## A prescribed lattice parameter b for HfTi2Si3 (Cmmm) and the pressure required to reach it

It is asked at which pressure the lattice parameter b of HfTi2Si3 (Cmmm) reaches 4.408 Å, within 0.010 Å. The question is answered by calculations with PET-OMat-S in UPET. The settings open to calculation are restricted to 0, 4, 8 and 12 GPa.

A first calculation is made at 0 GPa, giving 4.516 Å. Because the current result is too high and pressure usually shortens the lattice parameters, the search proceeds to 4 GPa. The value found there is 4.406 Å.

This value lies within the tolerance of the target, so the search is concluded after two runs. By interpolation between the calculated points, exactly 4.408 Å would be obtained at about 3.93 GPa.